**Finding a crystal with a chosen band gap among crystals that contain chlorine**

Target: band gap of 1.890 eV ± 0.200 eV among 11 crystals that contain chlorine. Candidates are calculated one by one with LDA in SIESTA 5.4.2.

The table lists the formation energy of each candidate, taken from earlier calculations.

```
candidate           formation energy (eV/atom)
Li4I3Cl (P3m1)                           -1.65
Rb2TeCl6 (Fm-3m)                         -1.62
Cu2BrCl (Pmc2_1)                         -0.47
Cu2AuCl3 (P3m1)                          -0.43
Zn2PCl (P3m1)                            -0.40
Au4NCl (I-4m2)                            0.48
TiSnN2Cl2 (Pmm2)                         -1.21
WPCl (P-6m2)                             -0.18
Na2NCl (P-6m2)                           -1.14
Li6BrClO2 (P4/mmm)                       -2.10
Rb2TeBrCl5 (I4mm)                        -1.59
```

Earlier results for crystals that contain chlorine show that those with a higher formation energy mostly have a smaller band gap. This guides the choice of the next candidate.

Na2NCl is calculated first and gives 0.000 eV. To bring the value up, Li6BrClO2 is chosen for its lower formation energy (-2.10 eV/atom). Result: 4.622 eV. Linear estimate: target near formation energy -1.53 eV/atom. Rb2TeBrCl5, at -1.59 eV/atom, is closest among those left and gives 1.838 eV. The result is close enough to 1.890 eV, and the search ends with this crystal.